## A screen of crystals that contain germanium for a given Young's modulus

This record asks which of 9 crystals that contain germanium has a Young's modulus of 140.00 GPa, to within 9.00 GPa. The Young's modulus is calculated for one candidate at a time with PBEsol in the unnamed plane-wave code. The table below lists the volume per atom of each candidate, taken from earlier calculations.

| candidate | volume per atom (Å³) |
|---|---|
| ZrTiGe (I4/mmm) | 17.81 |
| Ge11Sn3 (R3m) | 25.33 |
| Si2GeSnO8 (Imm2) | 9.32 |
| TiWGe (P-62m) | 15.42 |
| SiGe2Sn (P-4m2) | 24.65 |
| Mn3ZnGe2 (P6/mmm) | 14.34 |
| InAuPdGe (P3m1) | 19.14 |
| Si7GeC8 (P3m1) | 10.52 |
| Zn4SiGe3O12 (R3) | 9.27 |

Among crystals that contain germanium, a larger volume per atom has mostly gone with a lower Young's modulus in earlier results. The search used this as a guide.

InAuPdGe is calculated first and gives 37.27 GPa. The value is below the target, so Mn3ZnGe2 is chosen for its smaller volume per atom of 14.34 Å³. Its result is 171.45 GPa. On a linear estimate the target corresponds to a volume per atom of about 15.47 Å³. Among those left, TiWGe lies closest with 15.42 Å³. Its result is 190.02 GPa. The rule of thumb fails for TiWGe: its result is further from the target than before. Volume per atom therefore cannot be the only factor, and the search continues. As the result exceeds the target, the next candidate has a larger volume per atom. ZrTiGe (17.81 Å³) yields 137.89 GPa. The search ends with this crystal, whose result is within the tolerance.